Here is our question. Which of 10 crystals that contain potassium has a transverse speed of sound of 2.74 km/s, within 0.08 km/s? We calculate the transverse speed of sound for one candidate at a time, using PBE in CP2K. Before starting, look at the mean atomic mass. The table gives it for all candidates.

\begin{tabular}{lrr}
\hline
candidate & structure & mean atomic mass (u) \\
\hline
K2InAgCl6 & Fm-3m & 51.36 \\
K2AlAgCl6 & Fm-3m & 42.57 \\
K2MgZnF6 & Fm-3m & 28.19 \\
CsKGaAgF6 & F-43m & 46.36 \\
KLuF4 & R-3m & 48.34 \\
K2TaSbO6 & Fm-3m & 47.69 \\
KYC4 & C2/m & 29.34 \\
K2ReI6 & Fm-3m & 113.98 \\
RbKCu2F6 & Fm-3m & 36.56 \\
K2ReCl6 & Fm-3m & 53.01 \\
\hline
\end{tabular}

Earlier work on crystals that contain potassium gives us a hint. If the mean atomic mass is higher, the transverse speed of sound is mostly lower. We follow this hint when choosing. First we calculate K2ReI6. The result is 0.98 km/s. This falls short of the target. Next we look for a lower mean atomic mass. We take K2ReCl6, whose mean atomic mass is 53.01 u. It yields 1.47 km/s. The target is higher than this. We move to a crystal with a lower mean atomic mass. That is K2MgZnF6, at 28.19 u. The result is 3.30 km/s. A linear estimate from the last two results places the target near a mean atomic mass of 35.79 u. The closest remaining candidate is RbKCu2F6, at 36.56 u, giving 2.71 km/s. This is the crystal we were looking for. The search stops here.